The question is which biaxial strain in the (0001) plane gives WMoSeS3 (P3m1) an effective hole mass of 0.645 mₑ, within 0.007 mₑ. It was answered by calculations with rev-vdW-DF2 in CP2K. The crystal structures were relaxed beforehand with PBE+D3(BJ), a different method from the one used for the values here. Calculations are available only at the following settings: -2, -1, 0, +1 and +2 %.

A first calculation at +1 % yields 0.664 mₑ. Too high so far, and one point is not enough to choose a direction. The second run, at 0 %, gives 0.711 mₑ. That moved away from the target. Going the other way, to +2 %, gives 0.627 mₑ. The search ends without a match. Settings +1 % and +2 % sit next to each other and bracket the target of 0.645 mₑ, yet both miss it by more than the tolerance. Of the two, +2 % comes closest at 0.627 mₑ, and linear interpolation puts the target at roughly +1.5 %.

All runs mentioned so far are collected in the following table, in the order they were carried out.

| strain (%) | hole mass (mₑ) |
|---|---|
| 1 | 0.664 |
| 0 | 0.711 |
| 2 | 0.627 |